So for AlGa2P3 (Cm), we're looking for the pressure where the density comes out at 3.578 g/cm³, within 0.008 g/cm³. The runs are CHGNet 0.3.0, done in the chgnet package. Runs are possible at 0, 1, 2, 3 and 4 GPa. That's the full list.

Let's begin at 0 GPa. We get 3.445 g/cm³. Our value is too low. Because pressure raises the density, the next step is 2 GPa. It gives 3.533 g/cm³. A linear estimate from the last two runs says about 3.0 GPa. Closest available is 3 GPa. It gives 3.573 g/cm³. That is within the tolerance. We stop here.

To sum up, here are all the runs in the order we made them.

| pressure (GPa) | density (g/cm³) |
|---|---|
| 0 | 3.445 |
| 2 | 3.533 |
| 3 | 3.573 |